Determination of the biaxial strain in the (110) plane that sets the density of Ga2InP3 (I-4m2)

The aim is to find the biaxial strain in the (110) plane at which Ga2InP3 (I-4m2) has a density of 4.18 g/cm³, within 0.01 g/cm³. The density is calculated with PET-OMat-S in UPET. The available settings are restricted to 0, +0.75, +1.5 and +2.25 %.

At +2.25 %, the first calculation yields 4.15 g/cm³. With the result too low, the search turns to the side indicated by physics: stretching a crystal usually lowers its density. Accordingly, +0.75 % is run next and returns 4.21 g/cm³. A straight line through the last two runs reaches the target at about +1.50 %. The nearest available setting is +1.5 %, which gives 4.18 g/cm³. The value is within the tolerance. The search ends.

Below, the complete sequence of runs is given as a table, from first to last.

| strain (%) | density (g/cm³) |
|---|---|
| 2.25 | 4.15 |
| 0.75 | 4.21 |
| 1.5 | 4.18 |